Target: a band gap of 1.637 eV ± 0.005 eV for BC2N (Pmm2). Setting varied: biaxial strain in the (100) plane. Method: LDA, run in ABINIT 10.8.3. Structures had been relaxed with PBE before these calculations. Only the settings -2.25, -1.5, -0.75 and 0 % are available for runs.

The search starts at -0.75 %, which gives 1.670 eV. Too high. With one run the direction is unknown, so a second run is made at 0 %. It gives 1.636 eV.

This lies within the tolerance of the target, so no further run is needed. Total: two runs. By interpolation, the setting for exactly 1.637 eV is about -0.022 %.